There are 12 candidates, all crystals that contain tungsten. The goal is a formation energy of −0.79 eV/atom, with a tolerance of 0.03 eV/atom. Calculations use PET-OMat-S+D3(BJ) in UPET 0.3.1, one crystal at a time.

Earlier calculations give the mean nearest-neighbour distance of each candidate:

| candidate | mean nearest-neighbour distance (Å) |
|---|---|
| W2Te3Se (P-3m1) | 2.665 |
| W4TeSe7 (Cm) | 2.551 |
| W2Se3S (P2_1/m) | 2.471 |
| W2Mo2Te3S5 (Cm) | 2.478 |
| WTeSe (R3m) | 2.605 |
| W3MoTeSe4S3 (Pm) | 2.474 |
| W2SeS3 (Pmm2) | 2.427 |
| W2MoS6 (Cm) | 2.403 |
| WMo3S8 (Cmcm) | 2.399 |
| WMoSe2S2 (P3m1) | 2.458 |
| WMoS4 (Pmmn) | 2.401 |
| WMoSe4 (P-6m2) | 2.531 |

The choice is guided by earlier results for crystals that contain tungsten. There, a larger mean nearest-neighbour distance usually means a higher formation energy.

1. First up: W4TeSe7, with a calculated formation energy of −0.49 eV/atom.
2. That is too high. The next candidate has a smaller mean nearest-neighbour distance: WMoSe2S2, at 2.458 Å. It gives −0.79 eV/atom.

This crystal meets the target of −0.79 eV/atom. The search stops.